**Which of the crystals of four elements has the formation energy we are after**

Here is the search for a formation energy of -1.656 eV/atom, within 0.070 eV/atom, among 14 crystals of four elements. Each candidate was calculated in turn with PBE in SIESTA. The table below collects the mean nearest-neighbour distance of the candidates from earlier calculations.

| candidate | structure | mean nearest-neighbour distance (Å) |
|---|---|---|
| Cd6TeSeS4 | P3m1 | 2.585 |
| LaZnSbS | P4/nmm | 2.820 |
| Na2NbZnO4 | P-6m2 | 2.042 |
| Mg2Hg4SeS5 | P3m1 | 2.537 |
| Ga5Sb2As2P | R3m | 2.515 |
| NaSrInHg | P4/nmm | 3.339 |
| ZnCdSnO3 | Pmm2 | 2.053 |
| In4SbAs2P | Pmm2 | 2.668 |
| ZrHf2SiSe8 | Cm | 2.541 |
| Mg2ZrHfO6 | P4/mmm | 2.213 |
| MgV2SnO8 | Amm2 | 1.869 |
| NbPb2BiO6 | P4/mmm | 2.255 |
| Si2SnCO8 | Cmmm | 1.704 |
| InGaZnO4 | Imma | 2.056 |

Among crystals of four elements, a larger mean nearest-neighbour distance has mostly gone with a higher formation energy in earlier results. That steered which candidate I picked next. I started with ZrHf2SiSe8, which gave -0.927 eV/atom. Too high, so I picked InGaZnO4, whose mean nearest-neighbour distance of 2.056 Å is smaller. Its result was -1.630 eV/atom. That matches the target of -1.656 eV/atom, so the search among the crystals ended here after two runs.